**Tuning the uniaxial stress of MnGa4 (Im-3m) through the strain along [111] under uniaxial stress**

The task was to set the strain along [111] under uniaxial stress so that MnGa4 (Im-3m) had a uniaxial stress of 1.349 GPa, within 0.300 GPa. Calculations with SevenNet-0 in SevenNet 0.13.0 answered it. The available settings were -3, -1.5, +1.5 and +3 %. No others could be used.

The search began at -1.5 %, which gave -1.308 GPa. More stretching needs more tensile stress. The value so far was too low, so this fixed the side to search. We ran +3 % and obtained 2.399 GPa.

A straight line through the last two runs reached the target at about +1.7 %. The nearest available setting was +1.5 %. It gave 1.203 GPa. That met the tolerance. The search was over after three runs.

The table below lists all runs in the order they were made.

| strain (%) | uniaxial stress (GPa) |
|---|---|
| -1.5 | -1.308 |
| 3 | 2.399 |
| 1.5 | 1.203 |